Finding the pressure that gives TiAl2O5 (Cmcm) the wanted volume per atom

In this exercise, the pressure is varied until the volume per atom of TiAl2O5 (Cmcm) lies within 0.02 Å³ of 9.76 Å³. The volume per atom is calculated with PBEsol in the unnamed code. For this exercise, the available settings are limited to -2, -1, 0, 0.3, 0.7, 1.5, 5, 7.5 and 10 GPa.

Starting at 0 GPa, the result is 10.16 Å³.

So far the result is too high, and it is known that pressure lowers the volume per atom. The search therefore continues with 5 GPa and obtains 9.92 Å³.

From a linear estimate based on the last two runs, the target lies near 8.33 GPa. The closest setting we can use is 7.5 GPa, giving 9.80 Å³.

The last step went the right way but not far enough, so the next run is at 10 GPa. It gives 9.69 Å³.

Since 9.76 Å³ lies between the results for the adjacent settings 7.5 GPa and 10 GPa, and neither is within the tolerance, no available setting fits. The best we can report is 7.5 GPa, giving 9.80 Å³. Linear interpolation between the two suggests about 8.41 GPa.